Calculations with SG4 in VASP were used to establish the share of Re replaced by Os at which Re (hcp) attained a lattice parameter a of 2.7283 Å, with a tolerance of 0.0010 Å. The grid of settings comprised 0, 12.5, 50, 87.5 and 100 % only.

The initial setting was 87.5 %, giving 2.7332 Å.
Since the value was above the target and one run gave no indication of direction, a second calculation was performed at 12.5 %, yielding 2.7491 Å.
The direction was therefore reversed, and the run at 100 % gave 2.7286 Å.
This agreed with the target of 2.7283 Å within the tolerance, and no more runs were needed after three runs.